For Mg6ZnS7 (R-3m), the strain along [0001] under uniaxial stress is changed until the mean nearest-neighbour distance comes to 2.577 Å, within 0.001 Å. Method: PBEsol. Program: VASP 6.6.1. Runs are available only at -2, -1, 0, +1 and +2 %.

Run 1 at 0 % gives 2.573 Å.

The value so far is too low. Since stretching a crystal usually moves its atoms apart, the next setting is +2 %. It gives 2.582 Å.

A linear estimate from the last two runs puts the target at about +0.9 %. The next run is at +1 %, the nearest setting. Result: 2.577 Å.

This is within the tolerance. The search ends.

Runs, in the order made:

```
strain (%),mean nearest-neighbour distance (Å)
0,2.573
2,2.582
1,2.577
```